# Picking a crystal by its bulk modulus: a look at crystals of space group I-4m2 that contain sulfur

Here the goal is a bulk modulus of 77.0 GPa, to within 1.0 GPa, and the candidates are 12 crystals of space group I-4m2 that contain sulfur. Using Stillinger-Weber in LAMMPS 22 Jul 2025, we calculate them one at a time.

The mean nearest-neighbour distance of every candidate is known from previous calculations. Here they are:

\begin{tabular}{lr}
\hline
candidate & mean nearest-neighbour distance (Å) \\
\hline
Cd5Te2S3 & 2.62 \\
Zn5TeS4 & 2.39 \\
Zn2CdS3 & 2.38 \\
Hg3Te2S & 2.68 \\
Cd4HgS5 & 2.53 \\
CdHgSeS & 2.56 \\
Cd3TeS2 & 2.59 \\
Cd7Se2S5 & 2.54 \\
Zn3TeS2 & 2.42 \\
ZnCd2Se2S & 2.50 \\
Hg3TeS2 & 2.59 \\
Zn5Se4S & 2.43 \\
\hline
\end{tabular}

Earlier results for crystals of space group I-4m2 that contain sulfur offer a useful guide: those with a larger mean nearest-neighbour distance mostly have a lower bulk modulus. The first candidate is CdHgSeS, with a bulk modulus of 58.3 GPa. The value lies below the target. A crystal with a smaller mean nearest-neighbour distance should help, so Zn3TeS2 (2.42 Å) is next, giving 89.9 GPa. Drawing a straight line through the last two points suggests a mean nearest-neighbour distance of roughly 2.48 Å. The nearest remaining candidate is ZnCd2Se2S (2.50 Å), which gives 59.9 GPa. The linear estimate from the last two results is a mean nearest-neighbour distance of about 2.45 Å. That makes Zn5Se4S, with 2.43 Å, the nearest remaining match, and it gives 70.2 GPa. The trail ends here without a match. The pattern in the data points to a mean nearest-neighbour distance somewhere between 2.42 Å and 2.43 Å, but no candidate that is still untested lies in that range. Of the crystals we did try, Zn5Se4S came nearest, with 70.2 GPa.